This workflow searches for the pressure that brings the density of states near the Fermi level of Pd (fcc) to 2.222 states/eV per atom (tolerance 0.010 states/eV per atom). Each run is a PBE calculation in VASP. Only the settings 0, 5, 10 and 20 GPa are available for runs in this workflow.

Starting at 0 GPa gives a value of 2.249 states/eV per atom.

The first run used a setting at the end of the available range, and its result was too high. Only settings on one side therefore remain, and the next to try is 5 GPa, which gives 2.182 states/eV per atom.

As the neighbouring settings 0 GPa and 5 GPa bracket 2.222 states/eV per atom but both miss the tolerance, the search closes without a result. The nearest value is 2.249 states/eV per atom, obtained at 0 GPa, and a straight line between the two results meets the target at approximately 2.0 GPa.